Consider 15 crystals of space group R-3m. Using LDA in SIESTA, we calculate the mean nearest-neighbour distance candidate by candidate until one reaches 2.360 Å within 0.030 Å.

Before any calculation, the mean atomic mass of all candidates is known. It is listed below.

| candidate | mean atomic mass (u) |
|---|---|
| RuMo | 99 |
| Sc2Ni3S2 | 47 |
| CuW | 124 |
| ZnPbTe2 | 132 |
| ScGaN2 | 36 |
| Ta2Nb2MoC5 | 70 |
| Al4NiRhMo2 | 58 |
| TaAl | 104 |
| Bi2Se3 | 131 |
| HfBrN | 91 |
| Zn3CdCl8 | 49 |
| Zr2CN | 52 |
| Bi2TeSe2 | 141 |
| ZnCdC2N4 | 32 |
| Cd2NF | 64 |

Earlier results give a useful hint here. For crystals of space group R-3m, a higher mean atomic mass mostly goes together with a larger mean nearest-neighbour distance, so we can use the mean atomic mass of each candidate to guide the choice.

We start with CuW, for which the calculation gives 2.655 Å.

This is too high, so we turn to a crystal with a lower mean atomic mass: RuMo, whose mean atomic mass is 99 u. It gives 2.716 Å.

The step to RuMo went against the rule of thumb and away from the target. The mean atomic mass alone does not settle the matter, so we go on. We are above the target and therefore move to a lower mean atomic mass. For Ta2Nb2MoC5, at 70 u, we find 2.195 Å.

A linear estimate from the last two points places the target at a mean atomic mass of roughly 79 u. We therefore take HfBrN (91 u), the nearest of those left, and obtain 2.342 Å.

We have therefore found the crystal we were looking for, after four runs in total.